Exercise: at which biaxial strain in the (001) plane does the mean nearest-neighbour distance of Ti3Al8Mo (Imm2) reach 2.676 Å, within 0.003 Å? We answer this with calculations using r2SCAN in VASP. A calculation is possible at -3, -1.5, 0, +1.5 and +3 %, but at no other setting.

First, a run at -1.5 %. This gives 2.681 Å.

We have a value that is too high. It is known that stretching a crystal usually moves its atoms apart. This points to -3 % as the next setting. That run gives 2.668 Å.

No setting meets the tolerance. The target 2.676 Å falls between the results for -3 % and -1.5 %, which are neighbouring settings. The closer of the two is -1.5 %. It gives 2.681 Å. A linear estimate puts the target at about -2.1 %.